## A search among crystals with the Heusler structure that contain molybdenum for a given Drude plasma energy

The goal is a Drude plasma energy of 3.584 eV, within 0.200 eV. We test 12 crystals with the Heusler structure that contain molybdenum one by one, using r2SCAN in the unnamed plane-wave code. The volume per atom of the candidates, from earlier calculations, is listed below.

| candidate | volume per atom (Å³) |
|---|---|
| Ti2RuMo | 15.0 |
| ZrNbMo2 | 17.5 |
| TiTaMo2 | 16.2 |
| Ti2NiMo | 14.4 |
| RuWMo2 | 15.3 |
| Ti2AlMo | 15.9 |
| TiNbMo2 | 16.2 |
| TaNbMo2 | 16.7 |
| NbWMo2 | 16.2 |
| TaWMo2 | 16.2 |
| TaW2Mo | 16.2 |
| AlRu2Mo | 14.0 |

This trend holds for crystals with the Heusler structure that contain molybdenum in earlier results: a larger volume per atom mostly means a higher Drude plasma energy. It guides the next choice. A first calculation, for TaNbMo2, gives 8.093 eV. This is too high, so a crystal with a smaller volume per atom is next: Ti2NiMo, with 14.4 Å³. It gives 3.543 eV. It meets the target within the tolerance. The search ends after two runs.